Here we search for the pressure that gives ScCu2 (I4/mmm) a minimum optical phonon frequency of 182.8 cm⁻¹, with a tolerance of 3.0 cm⁻¹, by running PBEsol calculations in GPAW. Runs are available at 0, 5, 10 and 15 GPa and at no other settings.

We start at 10 GPa and get 191.0 cm⁻¹. Since the value is too high and one run gives no direction, we probe at 15 GPa. This gives 202.8 cm⁻¹. Drawing a straight line through the last two results, we expect the target near 6.5 GPa. We run at 5 GPa, the closest setting we can use, and get 177.8 cm⁻¹. The search ends without a match. The settings 5 GPa and 10 GPa sit next to each other, and the target of 182.8 cm⁻¹ falls between their results, yet both miss the tolerance. Of the two, 5 GPa comes closest with 177.8 cm⁻¹. If we draw a straight line between the two results, it meets the target at roughly 6.9 GPa.